# Following the volume per atom of TiWGe (P-62m) as the biaxial strain in the (11-20) plane changes, up to the target value

For TiWGe (P-62m), where does the volume per atom hit 15.962 Å³, to within 0.020 Å³, as we vary the biaxial strain in the (11-20) plane? We find out with MACE-MPA-0 in MACE. Keep in mind, though, that runs are possible at -1, -0.5, 0, +0.5 and +1 % and nowhere in between.

The first run is at +0.5 %, and it comes out at 15.877 Å³. The value so far is too low, and since stretching a crystal usually gives it more volume, the next setting to try is +1 %, which gives 15.957 Å³. This lands close enough to 15.962 Å³, so we are done after two runs.